**Finding the biaxial strain in its plane that gives Bi4Te3Se3 (single layer) the wanted minimum direct gap**

The question is simple to state: what biaxial strain in its plane gives Bi4Te3Se3 (single layer) a minimum direct gap of 1.068 eV, to within 0.009 eV? Calculations with RPBE in PySCF 2.15.1 provide the answer. The crystal structures used here had already been relaxed with PBE. I can only run the calculation at the following settings: 0, +0.75, +1.5 and +2.25 %.

The first run, at 0 %, gives 1.261 eV. At the extreme setting I started from, the result was too high. With just one direction left open, +1.5 % is next, and it gives 1.137 eV. Fitting a straight line through the two latest runs, I estimate +2.33 %. At +2.25 %, the closest setting available, the value is 1.071 eV. With this I have reached 1.068 eV within the tolerance, after three runs in all.